# Single layers and the search for a wanted electron affinity

We look among 9 single layers for one whose electron affinity equals 3.80 eV to within 0.04 eV. Each candidate in turn receives a PBEsol calculation in GPAW with local orbitals. The crystal structures used here come from an earlier relaxation with r2SCAN.

The starting point is the band gap of each candidate, which earlier calculations supply as follows.

```
candidate   band gap (eV)
Zr2Se3S             0.725
W2SeS3              1.736
Hf4Te5Se3           0.000
Bi2Te3              1.039
Bi2Se3              1.104
Bi2S3               1.449
Mg2Br3Cl            3.533
Mo2SeS3             1.504
GaBi2SbTe6          0.386
```

The choice of the next candidate follows a trend seen in earlier results for single layers: a larger band gap mostly comes with a smaller electron affinity.

We take Mo2SeS3 first and obtain an electron affinity of 4.29 eV. We are above the target and move to W2SeS3, whose band gap of 1.736 eV is larger. This gives 3.82 eV. The result meets the target of 3.80 eV, so this crystal is the one sought.